Screening of crystals that contain zinc for a chosen density

Among 11 crystals that contain zinc, one with a density of 3.77 g/cm³, within 0.10 g/cm³, was sought by calculating candidates in sequence with UPET and PET-OMat-S+D3(BJ). The following table gives the known mean atomic mass for every candidate.

```
candidate           mean atomic mass (u)
ZnPbO3 (R-3)                          64
ScZn2CuS4 (I-42m)                     46
MgZn3Cd2Se6 (P31m)                    77
Zn3Cd2S5 (R3m)                        58
ZnHg4Te5 (Imm2)                      151
ZnPbNCl (P3m1)                        81
Zn5Te3Se2 (I-4m2)                     87
Zn2SeS (P-4m2)                        60
HgZnTe2 (P3m1)                       130
Zn4TeSe2S (Pm)                        72
CdZnS2 (Ima2)                         60
```

Earlier results for crystals that contain zinc show that those with a higher mean atomic mass mostly have a higher density, and I used this to guide the choice.

I began with Zn4TeSe2S, which gave 5.20 g/cm³. With the result too high, a lower mean atomic mass was called for, and Zn3Cd2S5 (58 u) came next, giving 4.46 g/cm³. To bring the value down, I chose ScZn2CuS4, whose mean atomic mass is lower at 46 u. Its result was 3.82 g/cm³. That places the crystal within the tolerance, and the search among the candidates ended there.